## Screening crystals that contain vanadium for a target volume per atom

To find which of 14 crystals that contain vanadium reaches a volume per atom of 9.9 Å³ (within 0.2 Å³), candidates were run one by one with PBE in VASP.

Already available for all candidates is the mean atomic mass, shown below.

| candidate | mean atomic mass (u) |
|---|---|
| V6AlSb (Pm-3) | 56.8 |
| HfV (WC type) | 114.7 |
| Hf6V8Fe8Si7 (Fm-3m) | 73.2 |
| DyV2Fe10 (Immm) | 63.3 |
| TmV4Co4Ni4 (I4/mmm) | 64.9 |
| V2NiPtSi4 (Pm) | 58.5 |
| V6Fe11B5 (C2/m) | 44.3 |
| VMoC2 (P-3m1) | 42.7 |
| V2Fe21P6 (Fm-3m) | 50.4 |
| Ta3NbV2N6 (P-6) | 68.5 |
| Ta4V3C7 (R-3m) | 68.6 |
| BaVO3 (cubic perovskite) | 47.3 |
| Zr2VCN2 (Immm) | 45.6 |
| VMoAs2 (P-3m1) | 74.2 |

Within crystals that contain vanadium, the mean atomic mass and the volume per atom have tended to rise together: those with a higher mean atomic mass mostly have a larger volume per atom. This informs the choice.

Starting with VMoAs2 gives a volume per atom of 15.8 Å³. The value is above target. A lower mean atomic mass should help, so VMoC2 (mean atomic mass 42.7 u) was run next and gives 10.0 Å³. Since this crystal fits, the search stops after two runs.